To find the share of Nb replaced by Ta at which Hf4Nb3C7 (C2/m) has a density of 11.7 g/cm³ (within 0.1 g/cm³), I ran a series of PET-MAD-S 1.6 calculations with UPET 0.3.1. The calculations can only be done at 0, 33.3, 66.7 and 100 %, not at values in between.

The first run, at 100 %, gives 13.5 g/cm³. The first run used the setting at the very end of the range, and its result was too high, so the search continued with the settings on the only side left, beginning with 66.7 %. It gave 12.6 g/cm³. A straight line through the last two runs reaches the target at about 33 %. The nearest available setting is 33.3 %, which gives 11.7 g/cm³. This is close enough to the target of 11.7 g/cm³, and the search ends after three runs.